### The pressure that gives TaWMo2Si8 (Cmm2) a chosen mean nearest-neighbour distance

The search varies the pressure until the mean nearest-neighbour distance of TaWMo2Si8 (Cmm2) matches 2.6174 Å within 0.0010 Å, using PBE in CP2K. Only the settings 0, 1.5, 3 and 6 GPa are available for this search.

A first run at 0 GPa returns 2.6290 Å.

The value so far is too high. Since pressure usually brings the atoms closer together, the search moves to 1.5 GPa, which gives 2.6231 Å.

A straight line through the two latest results meets the target near 2.9 GPa. The closest available setting is 3 GPa, which gives 2.6171 Å.

This meets the target of 2.6174 Å within the tolerance, so no further run follows.